The aim here is to find the pressure for which In (I4/mmm) has a volume per atom of 25.75 Å³, within 0.20 Å³, using PBE calculations in VASP 6.6.1. Runs are limited to 0, 2, 4 and 8 GPa, and no intermediate settings are available.

At 0 GPa, the starting point, the result is 27.51 Å³. Physically, pressure lowers the volume per atom. As the value so far is too high, the next run was made with 2 GPa, which yields 26.20 Å³. This step went the right way without reaching the target. Continuing in the same direction to 4 GPa gives 25.17 Å³. The settings 2 GPa and 4 GPa are neighbours, and their results bracket the target of 25.75 Å³. Neither result is within the tolerance, so no setting satisfies the search. The best available is 2 GPa, which gives 26.20 Å³, while a linear estimate places the target at about 2.9 GPa.